The question addressed here is at which thickness of a film with (001) faces the electron affinity of AlN (rock salt) reaches 1.578 eV, within 0.030 eV. It is answered by PBE calculations in GPAW. Only the settings 4, 6.1, 8.1 and 10.1 Å are accessible to the calculations.

Starting at 10.1 Å, the calculation returns 1.521 eV.

The search began at an extreme of the available settings. The value obtained there was too low, which leaves only settings on one side. Of these, 8.1 Å is taken next and gives 1.597 eV.

The result is within the tolerance, so the search is complete after two runs.